The search concerns 12 films with (10-11) faces, of which one with an ionisation energy of 1.96 eV (within 0.20 eV) is wanted. Each ionisation energy is calculated separately with r2SCAN in VASP. The crystal structures had been relaxed beforehand with PBE. For each candidate, the band gap from earlier calculations is shown in the table.

| candidate | crystal structure | film | band gap (eV) |
|---|---|---|---|
| Lu2O3(10-11) | P-3m1 | 10.9 Å | 0.21 |
| GeO2(10-11) | P3_221 | 10.5 Å | 1.40 |
| In2S3(10-11) | R-3c | 8.2 Å | 1.82 |
| C(10-11) | P6_3/mmc | 16.4 Å, H-capped | 2.53 |
| NaSbO3(10-11) | R-3 | 13.5 Å | 2.27 |
| MgSiO3(10-11) | R-3 | 8.0 Å | 3.79 |
| Li2HfN2(10-11) | P-3m1 | 10.0 Å | 1.47 |
| K3P(10-11) | P6_3/mmc | 8.9 Å | 0.18 |
| BaCd2As2(10-11) | P-3m1 | 10.6 Å | 1.00 |
| BaAg2S2(10-11) | P-3m1 | 13.5 Å | 1.26 |
| CaZn2Sb2(10-11) | P-3m1 | 3.5 Å | 1.02 |
| Rb2O(10-11) | R-3m | 18.2 Å | 0.48 |

The choice is guided by earlier results for films with (10-11) faces, in which those with a larger band gap mostly have a higher ionisation energy. BaAg2S2(10-11) is calculated first and yields 4.97 eV. Since the target has been exceeded, K3P(10-11) is chosen for its smaller band gap of 0.18 eV, and it gives 2.05 eV. The target is met by this crystal, so no further candidates are examined.